### Screening point defects in crystals that contain sulfur for a wanted value of change in volume per atom

Question: which of these 10 point defects in crystals that contain sulfur reaches a change in volume per atom of 1.3 %, within 0.2 %? I answer it by calculating candidates one by one with MACE-MPA-0 in MACE 0.3.16.

From earlier calculations, the candidates have the following distances to the site's neighbours.

| candidate | crystal structure | defect | mean distance to neighbours (Å) |
|---|---|---|---|
| ZnCdSeS | P3m1 | Cu-doped, cell of 36 atoms | 2.440 |
| Zn4SeS3 | Pm | 25% Ga | 2.491 |
| Zn4Cd2Te3S3 | Cm | Hg-doped, cell of 36 atoms | 2.705 |
| MgZn5S6 | P3m1 | 6.67% Ga | 2.338 |
| CdHgS2 | R3m | Zn-doped, cell of 28 atoms | 2.385 |
| Ga2TeS2 | I4_1md | Cl-doped, cell of 30 atoms | 2.610 |
| Mg3Se2S | P3m1 | Sb-doped, cell of 24 atoms | 2.716 |
| CdS | R3m | Cu-doped, −0.75% biaxial strain in the (111) plane, cell of 32 atoms | 2.323 |
| HgS | zinc blende | Pb-doped, cell of 32 atoms | 2.811 |
| Cu3AsS4 | Pmn2_1 | Si-doped, cell of 32 atoms | 2.173 |

I choose using a trend from earlier results for point defects in crystals that contain sulfur: where the distance to the site's neighbours is larger, the change in volume per atom is mostly larger as well. First I calculate MgZn5S6 with 6.67% Ga: -0.2 %. Since that falls short, I pick Zn4SeS3 with 25% Ga, with the larger distance to the site's neighbours of 2.491 Å. Its result is 2.7 %. The straight line through the last two results crosses the target at a distance to the site's neighbours of about 2.417 Å. I therefore calculate Cu-doped ZnCdSeS (2.440 Å), which gives 0.1 %. I made three runs in total. Taken together with the guiding rule, they narrow the distance to the site's neighbours of the wanted crystal to the range between 2.440 Å and 2.491 Å. Among the candidates still untried, none has a distance to the site's neighbours there, so I end the search without a result. The closest value was 0.1 %, for Cu-doped ZnCdSeS.